## Finding the biaxial strain in the (10-10) plane that gives Cs6Br4O (R-3c) the wanted mean nearest-neighbour distance

This memo tracks a search on Cs6Br4O (R-3c). The biaxial strain in the (10-10) plane is varied until the mean nearest-neighbour distance is 3.107 Å within 0.001 Å. All runs use PET-OMAD-S in UPET. Results can be obtained only for -2.25, -1.5, -0.75 and 0 %.

The first run is at 0 %. It gives 3.116 Å. Current result: too high. From physics, stretching a crystal usually moves its atoms apart. So the search moves to −1.5 %. Result: 3.098 Å. A straight line through the last two runs reaches the target at about −0.75 %. The nearest available setting is −0.75 %. It gives 3.107 Å. That meets the target of 3.107 Å within the tolerance. No further runs are needed.